Finding the strain along [111] under uniaxial stress at which AlAs (zinc blende) reaches a target uniaxial stress

Which strain along [111] under uniaxial stress gives AlAs (zinc blende) a uniaxial stress of 1.23 GPa, within 0.10 GPa? Runs with PBEsol in Quantum ESPRESSO 7.5 are carried out until this is settled. Each run must use one of the following settings: -1, -0.5, +0.5 and +1 %.

We begin at +0.5 % and obtain 0.61 GPa.

The value obtained so far is too low. Since more stretching needs more tensile stress, the next run uses +1 %, which gives 1.24 GPa.

With this value the target of 1.23 GPa is met within the tolerance, and the search is finished.